The aim was to find which of 12 crystals that contain silicon had a formation energy of −2.620 eV/atom, within 0.100 eV/atom. The formation energy was calculated with PBEsol in ABINIT 10.8.3 for one candidate at a time. Values of the volume per atom for each candidate were available from earlier calculations and are listed in the following table.

```
candidate    structure  volume per atom (Å³)
SiSnC2O8          Imm2                 11.52
SiGeO4           F-43m                 18.84
NbAlSiC          P-3m1                 13.42
CoSi          P6_3/mmc                 14.42
Mg2SiSnO6           R3                 10.01
InSi          wurtzite                 26.08
SiGeO4             I-4                 15.40
HfSi2GeO8         Immm                  9.38
ZrSi              Pnma                 17.29
ZrSiO4        P2_12_12                  9.97
SiSn       zinc blende                 26.96
ZrSiO4            R-3m                  9.33
```

Earlier work on crystals that contain silicon had shown a general tendency for a larger volume per atom to accompany a higher formation energy, and the search followed this tendency.

1. For SiGeO4 (F-43m), the first candidate, the calculated formation energy was −2.181 eV/atom.
2. As the value exceeded the target, the next candidate was ZrSi, whose volume per atom was smaller at 17.29 Å³. The result was −1.025 eV/atom.
3. For ZrSi, the result moved in the wrong direction, so the volume per atom alone did not determine the outcome. To lower the result, a candidate with a smaller volume per atom was selected, namely HfSi2GeO8 (9.38 Å³). It gave −2.592 eV/atom.

The crystal was therefore the one sought, and the search concluded.